# Which of the crystals of space group P-3m1 has the wanted maximum zone-centre phonon frequency without LO shift

The task is to find which of 13 crystals of space group P-3m1 has a maximum zone-centre phonon frequency without LO shift of 182 cm⁻¹, give or take 20 cm⁻¹. Each candidate is calculated in turn with r2SCAN, using VASP 6.6.1. The table below gives the mean nearest-neighbour distance for each candidate, taken from earlier calculations.

```
candidate	mean nearest-neighbour distance (Å)
Ga2O3	1.946
Al3Cu2	2.456
La2SO2	2.541
Sc2InN3	2.266
CaBe2As2	2.452
Sc3C2Br	2.386
Sn3Te2Se	3.100
Sc2GaInSe6	2.655
YInN2	2.385
Hf2CN	2.284
NbMoN2	2.190
InAg3	2.902
PdPt2	2.772
```

Previous results for crystals of space group P-3m1 point to a pattern. Those with a larger mean nearest-neighbour distance tend to have a lower maximum zone-centre phonon frequency without LO shift, and this pattern steers the search.

1. For InAg3, tried first, the maximum zone-centre phonon frequency without LO shift is 159 cm⁻¹.
2. The result is below the target. Turning to a crystal with a smaller mean nearest-neighbour distance, we pick PdPt2 (2.772 Å) and get 191 cm⁻¹.

That result lies within the tolerance, which makes this crystal the one being sought. The search ends after two runs.